### Setting the density of Si5GeC4 (Cm) by variation of biaxial strain in the (001) plane

Target: density of Si5GeC4 (Cm) equal to 3.60 g/cm³, within 0.01 g/cm³. The biaxial strain in the (001) plane needed is found from PET-OMAD-S calculations in UPET. Calculations can be carried out at 0, +0.8, +1.6 and +2.4 % and at no other settings.

Run 1, at 0 %: 3.64 g/cm³. Result so far: too high. It is known that stretching a crystal usually lowers its density. Accordingly, +1.6 % was run next and gave 3.56 g/cm³. A straight line through the last two runs reaches the target at about +0.80 %. The nearest available setting, +0.8 %, gives 3.60 g/cm³. This falls within the tolerance, so no further settings were tried.